Pressure as a control parameter for the lattice parameter c of Sc2TiBiO6 (R32)

The question addressed here is at which pressure the lattice parameter c of Sc2TiBiO6 (R32) reaches 13.908 Å, within 0.030 Å. It is answered by PBE calculations in Quantum ESPRESSO. Within the present scheme, calculations are possible exclusively at 0, 2, 4 and 6 GPa.

The initial run is made at 2 GPa and yields 13.990 Å. The current value is too high. It is known that pressure usually shortens the lattice parameters. The search therefore moves to 4 GPa, which yields 13.850 Å. The target, 13.908 Å, lies between the results for 2 GPa and 4 GPa, which are neighbouring settings, but neither result is within the tolerance. The closest is 4 GPa, with 13.850 Å. A linear interpolation between the two results reaches the target at about 3.2 GPa.